At which thickness of a film with (110) faces does the mean nearest-neighbour distance of ThCl4 (I4_1/amd) reach 2.7019 Å, within 0.0008 Å? I answer this with MACE-MPA-0 calculations in MACE. Only the following settings can be used for a run: 9, 11.9, 14.9 and 17.9 Å.

The run at 14.9 Å comes first and gives 2.7153 Å. That is too high, and one run does not tell me which way to go, so I make a second run at 17.9 Å. It gives 2.7189 Å. Since the result moved away from the target, I go the other way, to 11.9 Å, and get 2.7081 Å. The last step went the right way but not far enough, so I run further on at 9 Å. It gives 2.7019 Å. With 2.7019 Å at 9 Å, the target of 2.7019 Å is reached within tolerance after four runs.